Exercise: screening crystals of space group R3m by minimum optical phonon frequency

Which of 11 crystals of space group R3m has a minimum optical phonon frequency of 71.5 cm⁻¹, within 4.0 cm⁻¹? The minimum optical phonon frequency is calculated with PET-OMAD-S in UPET, one candidate at a time. From earlier calculations we already know the mean nearest-neighbour distance of every candidate. These values are collected in the following table.

| candidate | mean nearest-neighbour distance (Å) |
|---|---|
| AlN | 1.894 |
| AlIn4N5 | 2.073 |
| TiTaVC2 | 2.100 |
| ZnBeS2 | 2.150 |
| Zr3HfWC5 | 2.278 |
| Al2GaInBP5 | 2.266 |
| In2SbAs | 2.687 |
| ZnSnN2 | 2.040 |
| In4Sb2AsP | 2.664 |
| Ga3In2As2P3 | 2.424 |
| VWAsC | 2.206 |

We can be guided by a trend seen before in crystals of space group R3m: those with a larger mean nearest-neighbour distance mostly have a lower minimum optical phonon frequency.

For the first candidate, In4Sb2AsP, we obtain a minimum optical phonon frequency of 27.6 cm⁻¹. We are below the target, so we move to Ga3In2As2P3, with a smaller mean nearest-neighbour distance of 2.424 Å. Its result is 35.8 cm⁻¹. The value falls short, which points to a crystal with a smaller mean nearest-neighbour distance. For VWAsC (mean nearest-neighbour distance 2.206 Å) the calculation yields 114.5 cm⁻¹. Drawing a straight line through the last two points, we expect the target near a mean nearest-neighbour distance of 2.325 Å. The closest remaining candidate is Zr3HfWC5, at 2.278 Å, which yields 87.4 cm⁻¹. The last step is to compare the remaining candidates with the range the search now calls for. By the search rule and the results so far, a mean nearest-neighbour distance between 2.278 Å and 2.424 Å is needed to reach 71.5 cm⁻¹. None of the untried candidates has one. With four runs made in total, the search ends, and the closest result belongs to Zr3HfWC5, with 87.4 cm⁻¹.